For TiTe2 (CdI2 type), the question is which biaxial strain in the (0001) plane gives a volume per atom of 25.5 Å³ within 0.1 Å³. Each run is a PBE+D3(BJ) calculation in the unnamed plane-wave code. The entries for this crystal cover 0, +1, +2 and +3 % and no other settings.

The search begins at 0 % with a result of 25.2 Å³.

The current result is too low, and stretching a crystal usually gives it more volume. The search therefore moves to +2 %. This gives 25.9 Å³.

By linear estimate from the last two runs, the target lies near +0.9 %. The run at +1 %, the closest setting available, gives 25.5 Å³.

This is within the tolerance of the target, and the search ends after three runs.